At what share of Cd replaced by Zn does the mean nearest-neighbour distance of Ga2Cd3GeO8 (Cm) come to 2.001 Å, within 0.002 Å? Calculations with PBE in VASP answer this. The runs are restricted to 0, 33.3, 66.7 and 100 %.

The first run, at 66.7 %, gives 1.970 Å. The value is too low, and one run does not show which way to go, so 100 % is tried next: 1.952 Å.

A linear estimate places the target at about 9 %. The run at the nearest setting, 0 %, yields 2.002 Å. This meets the target within the tolerance and concludes the search.